The biaxial strain in the (100) plane is sought at which the Fermi velocity of NbRu2Mo (P4/mmm) reaches 4.540 ×10⁵ m/s, within 0.005 ×10⁵ m/s. This is answered by calculations with PBE in GPAW. The crystal structures were relaxed beforehand with PBEsol. This is a different method. No settings other than -0.75, 0, +0.75 and +1.5 % can be used for the runs.

A first run at 0 % gives 4.577 ×10⁵ m/s. The value is too high. Which way to go cannot be told from one run. A second run at -0.75 % gives 4.595 ×10⁵ m/s. From a linear estimate, the target is expected near +1.54 %. So +1.5 % is used, as the closest setting. The result is 4.499 ×10⁵ m/s. The last two runs are joined by a straight line. It meets the target at about +0.54 %. At +0.75 %, the nearest setting, 4.541 ×10⁵ m/s is found. The tolerance is met, so no further runs are needed.

The table below lists each run from the text above. The order is that in which the runs were made.

| strain (%) | mean Fermi velocity (×10⁵ m/s) |
|---|---|
| 0 | 4.577 |
| -0.75 | 4.595 |
| 1.5 | 4.499 |
| 0.75 | 4.541 |